Our goal is a crystal with a transverse speed of sound of 1.8 km/s, allowing 0.1 km/s either way. There are 12 crystals of space group P4/mmm that contain sulfur to choose from, and each calculation, done with PET-MAD-S 1.6 in UPET, covers one of them. The candidates and their known mean atomic mass are as follows.

| candidate | mean atomic mass (u) |
|---|---|
| MgPbS2 | 74 |
| Sn2SN | 71 |
| LaSc2S4Cl | 49 |
| HgSnTeS | 120 |
| Ge2SeS | 64 |
| CdSnPb2S4 | 97 |
| CdSnTeS | 98 |
| ZnSnSeS | 74 |
| TaSF2 | 63 |
| Ni2SO | 41 |
| CaMgS2 | 32 |
| CdSn2PbS4 | 86 |

For crystals of space group P4/mmm that contain sulfur, earlier results show the mean atomic mass and the transverse speed of sound mostly moving in opposite directions, so a higher mean atomic mass suggests a lower transverse speed of sound. That guides our choice.

We start with TaSF2, which gives 2.8 km/s.

That's above the target. Next is CdSnPb2S4, whose mean atomic mass is higher at 97 u, and it gives 2.1 km/s.

From the last two results, a straight line points to a mean atomic mass of about 112 u. Among those left, HgSnTeS is closest with 120 u. The calculation gives 1.7 km/s.

This crystal meets the target, and we have found it after three runs.